**Screening crystals of four elements by transverse speed of sound**

We search 10 crystals of four elements for a transverse speed of sound of 1.92 km/s, within 0.08 km/s, calculating one candidate at a time with PET-OMAD-S in UPET. Below we list the mean atomic mass of the candidates, known beforehand.

```
candidate,mean atomic mass (u)
AlIn3Sb3As (Amm2),101
CaGaGeH (P3m1),46
In3CuSb2S2 (P-4m2),89
CuAuPdSn2 (P3m1),121
Y2Sc2AlN5 (R3m),36
ZnAg2SnS4 (I-42m),66
TaAl2SbO8 (P2),40
HfTi3Si2Ge2 (Pm),65
Zn5CdTe3Se3 (Cm),88
TiCoCuO4 (Imma),33
```

Earlier results on crystals of four elements point to a trend: where the mean atomic mass is higher, the transverse speed of sound is mostly lower. This trend guides the choice. First we calculate TiCoCuO4, which gives a transverse speed of sound of 3.13 km/s. Too high. A higher mean atomic mass should help, so we try ZnAg2SnS4 (66 u) and get 2.00 km/s. So this is the crystal we want. The search takes two runs in total.